Calculations with PBEsol in GPAW serve to find the share of Sn replaced by C at which the lattice parameter c of Si2Sn (Cm) equals 8.2117 Å within 0.0200 Å. No settings other than 0, 8.33, 12.5 and 25 % were accessible to the calculations.

The first run, at 25 %, gives 7.9079 Å. The first run, at the extreme end of the available settings, gives a value below the target, so only the settings on one side remain. The next is 8.33 %, which gives 8.0809 Å. Continuing in the same direction, the run at 0 % gives 8.2144 Å. The result meets the target of 8.2117 Å within the tolerance, so the search stops here.